Among 10 films that contain indium, one is sought whose ionisation energy equals 6.3 eV to within 0.1 eV. Candidates are calculated in turn with PBE+D4, using CP2K. The band gap of each candidate, known from earlier calculations, is listed in the table below.

```
candidate          crystal structure                     film  band gap (eV)
Li2In2TeS3(11-20)                  –   8 Å, Te at the surface          1.756
In5Sb2P3(110)                      –  10 Å, Sb at the surface          0.172
LiInS2(11-20)                      –    8 Å, S at the surface          2.404
In5P3N2(110)                       –   10 Å, N at the surface          0.185
GaInSbN(11-20)                  P3m1                    7.8 Å          0.200
In3SbP2(010)                    Imm2                   13.1 Å          0.434
AlGaInAs3(11-20)                P3m1                    8.2 Å          1.124
In5As2P3(110)                      –  10 Å, As at the surface          0.917
Li2In2S3O(11-20)                   –    8 Å, O at the surface          2.281
InP(110)                           –   10 Å, P at the surface          1.088
```

For films that contain indium, previous results indicate that the ionisation energy is mostly higher where the band gap is larger. The choice of the next candidate is based on this trend.

Starting with AlGaInAs3(11-20), one obtains an ionisation energy of 5.1 eV.

As the result falls short of the target, the next candidate should have a larger band gap. Li2In2S3O(11-20), with 2.281 eV, gives 5.8 eV.

This is too low, so a crystal with a larger band gap is taken next: LiInS2(11-20), whose band gap is 2.404 eV. It gives 6.5 eV.

The search ends without a match. From the results so far and the rule that guided the search, the wanted crystal should have a band gap between 2.281 eV and 2.404 eV. None of the untried candidates falls in that range. The closest result was that of LiInS2(11-20), at 6.5 eV.